Among 12 crystals that contain zinc, the search looks for a mean nearest-neighbour distance of 2.453 Å, within 0.040 Å. Each candidate receives its own calculation with PBEsol in VASP.

The table below gives the known mean atomic mass for all candidates.

| candidate | mean atomic mass (u) |
|---|---|
| ZnHgSeSO8 (Pm) | 42.08 |
| ZnCd2Hg3Te6 (P3m1) | 138.13 |
| TbYZn4 (P6/mmm) | 84.89 |
| MgZn3Si4O12 (C2) | 26.24 |
| CaZn2 (P6/mmm) | 56.95 |
| Mg3Zn5SeS7 (P3m1) | 43.95 |
| Na2HfZnO4 (C2/m) | 44.23 |
| Zn5CdSe3S3 (Cm) | 64.37 |
| Mg3ZnS4 (P-6m2) | 33.32 |
| Zn4TeSe2S (P3m1) | 72.39 |
| Mn2Zn2SbAs (P4mm) | 72.89 |
| HfZn2Ga (P4/mmm) | 94.74 |

For crystals that contain zinc, earlier results link a higher mean atomic mass to a larger mean nearest-neighbour distance in most cases. The choice of the next candidate follows this trend.

Starting with Zn5CdSe3S3, the search obtains 2.367 Å. The result falls short of the target. The search moves to a higher mean atomic mass and takes Zn4TeSe2S (72.39 u), which gives 2.423 Å. The search ends here, after two runs, with this crystal as the answer.